**Choice of biaxial strain in the (010) plane to reach a specified volume per atom for ZrCu (Cm)**

The question addressed here is which biaxial strain in the (010) plane gives ZrCu (Cm) a volume per atom of 17.594 Å³, to within 0.040 Å³. Runs are carried out with MACE-MPA-0 in MACE. Calculations can be run only at the following settings: -3, -1.5, 0, +1.5 and +3 %.

Starting at +1.5 % yields 17.979 Å³. It is known that stretching a crystal usually gives it more volume. With the present value too high, the search therefore moves to 0 %, which returns 17.786 Å³. On a linear estimate from the two most recent runs, the target lies near -1.5 %. A run at -1.5 %, the nearest available setting, gives 17.568 Å³. The target is reached to within tolerance, and the search ends.

The runs described above are listed in the table below in the order in which they were carried out.

```json
[
  {"strain (%)": 1.5, "volume per atom (Å³)": 17.979},
  {"strain (%)": 0, "volume per atom (Å³)": 17.786},
  {"strain (%)": -1.5, "volume per atom (Å³)": 17.568}
]
```